Candidates: 10 crystals that contain tantalum. Target: a shear modulus of 105.77 GPa, within 5.00 GPa. Method PET-MAD-S 1.6, code UPET, one candidate per run.

The mean nearest-neighbour distance of each candidate is known from previous calculations:

| candidate | mean nearest-neighbour distance (Å) |
|---|---|
| Li2TaNbN2Cl2 (P-6m2) | 2.27 |
| TiTa2Nb2Ru5 (P4/mmm) | 2.70 |
| Ta5NbC6 (P-3m1) | 2.23 |
| Zr2Ta (P3m1) | 2.91 |
| TaNb2VN4 (P3m1) | 2.18 |
| ZrTaSi2 (Pmc2_1) | 2.52 |
| Hf2Ta2NbC5 (Imm2) | 2.24 |
| TiTaMo2 (Heusler) | 2.77 |
| HfTaSi4 (P2_1/m) | 2.53 |
| TaMo5N6 (C2/m) | 2.17 |

For crystals that contain tantalum, previous results link a larger mean nearest-neighbour distance to a lower shear modulus in most cases, which informs the next choice.

The first candidate is TiTa2Nb2Ru5, with a calculated shear modulus of 50.91 GPa. Too low. The next choice is ZrTaSi2, whose mean nearest-neighbour distance is smaller at 2.52 Å. It yields 102.52 GPa. The target value 105.77 GPa is met by this crystal, and the search stops.